Target: a volume per atom of 17.48 Å³ for PtS (P4_2/mmc), within 0.06 Å³. Setting varied: pressure. Method: PBEsol in CP2K 2026.2. For this question, the choice is limited to 0, 2.5, 5, 7.5 and 10 GPa, since those are the only settings at which runs are possible.

At 0 GPa, the result is 18.39 Å³. The current value is too high, and pressure lowers the volume per atom. This points to 5 GPa as the next setting. The run gives 17.77 Å³.

Drawing a straight line through the last two results, the target falls at about 7.3 GPa. The nearest setting we can use is 7.5 GPa. It gives 17.50 Å³. That meets the target within the tolerance, which ends the search after three runs.

The table below lists all runs described above, in the order in which they were made.

| pressure (GPa) | volume per atom (Å³) |
|---|---|
| 0 | 18.39 |
| 5 | 17.77 |
| 7.5 | 17.50 |